## Determination of the biaxial strain in the (001) plane that gives ScAl3 (Cu3Au type) a specified mean nearest-neighbour distance

Calculations with PET-OMat-S in UPET are used to find the biaxial strain in the (001) plane at which the mean nearest-neighbour distance of ScAl3 (Cu3Au type) comes to 2.9079 Å, to within 0.0020 Å. Calculations are available only at -1.5, -0.75, 0, +0.75 and +1.5 %.

Starting at -0.75 %, the calculation gives 2.8810 Å. Because stretching a crystal usually moves its atoms apart, a value that is too low points to +0.75 % as the next setting. This run gives 2.9085 Å. This satisfies the tolerance. The search therefore ends, having required two runs in total. Interpolated between the calculated points, exactly 2.9079 Å would be attained at about +0.717 %.